# What pressure gives Sb2Te3 (C2/m) the wanted density

Target for Sb2Te3 (C2/m): a density of 6.893 g/cm³, within 0.030 g/cm³. I vary the pressure and calculate each setting with LDA in CP2K. The settings available to me are 0, 1, 2 and 4 GPa, and no others.

Starting point: 4 GPa, giving 7.330 g/cm³.

Pressure raises the density. With the current value too high, that points me to 1 GPa, and the run there gives 6.888 g/cm³.

Close enough to 6.893 g/cm³. I stop the search after two runs.